Screening crystals of space group P6_3/mmc by minimum direct gap

Among 9 crystals of space group P6_3/mmc, which one reaches a minimum direct gap of 2.579 eV, within 0.100 eV? Calculations with r2SCAN in VASP go through them one at a time. Before these calculations, the crystal structures were relaxed with PBE. Here is the mean atomic mass of every candidate, which is known beforehand.

```
candidate  mean atomic mass (u)
InCuO2                    52.59
Zn2Al2O5                  29.41
AlCuO2                    30.63
InAgO2                    63.67
MgO                       20.15
NaLiTe2                   71.28
BaZrS3                    64.95
NaBiO2                    65.99
GaCuO2                    41.32
```

Earlier results for crystals of space group P6_3/mmc show that those with a higher mean atomic mass mostly have a smaller minimum direct gap, which helps guide the choice. The first candidate is BaZrS3, with a minimum direct gap of 0.268 eV. Since the value falls short, we turn to Zn2Al2O5, with a lower mean atomic mass of 29.41 u. The result is 2.535 eV. This crystal meets the target, so the search is done.